We look for a density of states near the Fermi level of 0.62 states/eV per atom, within 0.01 states/eV per atom, among 8 films that contain titanium. One crystal is calculated at a time. The method is r2SCAN+rVV10, and the program is the unnamed code.

Earlier calculations give the mean nearest-neighbour distance for every candidate. They are listed here.

| candidate | crystal structure | film | mean nearest-neighbour distance (Å) |
|---|---|---|---|
| Ti2CoNi2Si4(11-20) | P3m1 | 3.8 Å | 2.261 |
| ZrHfTiN3(010) | Imm2 | 6.7 Å | 2.152 |
| HfTiSi2Ge2(110) | F222 | 4.3 Å | 2.566 |
| Ti2BC(100) | P2_1/m | 8.7 Å | 2.010 |
| Hf2TiC3(110) | I4/mmm | 9.1 Å | 2.197 |
| Ti3Al2Mo(10-10) | P-3m1 | 11.6 Å | 2.668 |
| Ti2In5(100) | P4/mbm | 9.9 Å | 2.893 |
| ZrTi5N6(100) | C2/m | 6.4 Å | 2.091 |

Candidates are chosen with one trend in mind. In earlier results for films that contain titanium, those with a larger mean nearest-neighbour distance mostly show a higher density of states near the Fermi level.

For ZrTi5N6(100), the first candidate, the density of states near the Fermi level is 0.36 states/eV per atom.

The last result is too low. A larger mean nearest-neighbour distance should help, so HfTiSi2Ge2(110) (2.566 Å) is calculated. It gives 0.46 states/eV per atom.

This is too low. So a crystal with a larger mean nearest-neighbour distance is next: Ti2In5(100), with 2.893 Å. It gives 0.84 states/eV per atom.

From a straight line through the last two results, the mean nearest-neighbour distance should be about 2.704 Å. Ti3Al2Mo(10-10), with 2.668 Å, is the nearest one left. It gives 0.65 states/eV per atom.

The search stops with no crystal found. To fit, a crystal would need a mean nearest-neighbour distance of at least 2.566 Å and at most 2.668 Å. This follows from the results of four runs and from the rule used to pick candidates. No remaining candidate has such a mean nearest-neighbour distance. The nearest value came from Ti3Al2Mo(10-10), which has 0.65 states/eV per atom.